Aluminium vacancies: identification of a crystal with a specified defect formation energy

The search covers 10 aluminium vacancies, with the aim of finding a defect formation energy of 3.790 eV (tolerance 0.300 eV). Candidates were calculated one after another with PET-OMat-S in UPET 0.3.1. The outward shift of the neighbours of each candidate, taken from earlier calculations, is listed below.

```json
[
  {"candidate": "GaAlN2", "crystal structure": "P3m1", "defect": "Al vacancy (site 1 of 2), cell of 31 atoms", "mean outward shift of neighbours (Å)": 0.2},
  {"candidate": "Al4AsP3", "crystal structure": "P-43m", "defect": "Al vacancy, cell of 31 atoms", "mean outward shift of neighbours (Å)": -0.1},
  {"candidate": "Nb3Al", "crystal structure": "Pm-3n", "defect": "Al vacancy, cell of 31 atoms", "mean outward shift of neighbours (Å)": 0.0},
  {"candidate": "Al5Ni2", "crystal structure": "C2/m", "defect": "Al vacancy (next to 10 Al and 2 Ni), cell of 27 atoms", "mean outward shift of neighbours (Å)": -0.1},
  {"candidate": "Al", "crystal structure": "P6_3/mmc", "defect": "Al vacancy (site 2 of 2), cell of 47 atoms", "mean outward shift of neighbours (Å)": 0.0},
  {"candidate": "Ti2NbAl9", "crystal structure": "C2/m", "defect": "Al vacancy (site 5 of 5), cell of 35 atoms", "mean outward shift of neighbours (Å)": 0.0},
  {"candidate": "SrAl4", "crystal structure": "I4/mmm", "defect": "Al vacancy (5-fold site), cell of 44 atoms", "mean outward shift of neighbours (Å)": -0.2},
  {"candidate": "ScAl3", "crystal structure": "Cu3Au type", "defect": "Al vacancy, cell of 31 atoms", "mean outward shift of neighbours (Å)": 0.0},
  {"candidate": "ScAl3C3", "crystal structure": "P6_3/mmc", "defect": "Al vacancy (4-fold site), cell of 41 atoms", "mean outward shift of neighbours (Å)": 0.1},
  {"candidate": "Al3GaO6", "crystal structure": "R3", "defect": "Al vacancy (site 2 of 3), cell of 39 atoms", "mean outward shift of neighbours (Å)": 0.2}
]
```

Among aluminium vacancies, a larger outward shift of the neighbours has mostly gone with a higher defect formation energy in earlier results, and the selection was made accordingly.

The calculation for the Al vacancy in ScAl3C3, taken first, yields 5.051 eV.

Too high. Moving to a smaller outward shift of the neighbours, the next candidate is the Al vacancy in Nb3Al (0.0 Å), which yields 3.585 eV.

With this result within the tolerance, the search is complete. It required two runs.